Selecting by density of states near the Fermi level among crystals of space group C2/m

Among 8 crystals of space group C2/m, I wanted to find one with a density of states near the Fermi level of 0.413 states/eV per atom, allowing 0.008 states/eV per atom. Rather than calculating all of them, I computed the density of states near the Fermi level with PBEsol in Quantum ESPRESSO 7.5 for one candidate after another. The atomic positions and cell shapes are those obtained by an earlier relaxation with r2SCAN. The following table shows the mean atomic mass for each candidate, known in advance.

<table>
<tr><th>candidate</th><th>mean atomic mass (u)</th></tr>
<tr><td>ZrTi2MoGe4</td><td>71.68</td></tr>
<tr><td>ZrHf2TiN4</td><td>69.01</td></tr>
<tr><td>ZrTi2MoSi4</td><td>49.41</td></tr>
<tr><td>ZrTi2MoC4</td><td>41.37</td></tr>
<tr><td>ZrTiN2</td><td>41.78</td></tr>
<tr><td>Al3Cu</td><td>36.12</td></tr>
<tr><td>HfTi3N4</td><td>47.26</td></tr>
<tr><td>Hf2Ti3N5</td><td>57.06</td></tr>
</table>

Earlier results for crystals of space group C2/m show that those with a higher mean atomic mass mostly have a higher density of states near the Fermi level. I use this to guide the choice of the next candidate.

I began with ZrTi2MoSi4, for which the density of states near the Fermi level comes out as 0.560 states/eV per atom. Since the value exceeds the target, the next candidate should have a lower mean atomic mass. I chose Al3Cu (36.12 u) and obtained 0.348 states/eV per atom. A straight line through the last two results puts the target at a mean atomic mass of about 40.19 u. Of the remaining candidates, ZrTi2MoC4 comes nearest, at 41.37 u, and it gives 0.346 states/eV per atom. The result for ZrTi2MoC4 does not follow the rule of thumb and lies further from the target. The mean atomic mass is therefore not the only factor, and I continue. Since the value falls short of the target, the next candidate should have a higher mean atomic mass. I chose HfTi3N4 (47.26 u) and obtained 0.416 states/eV per atom. This crystal is the one sought, and four runs were enough to find it.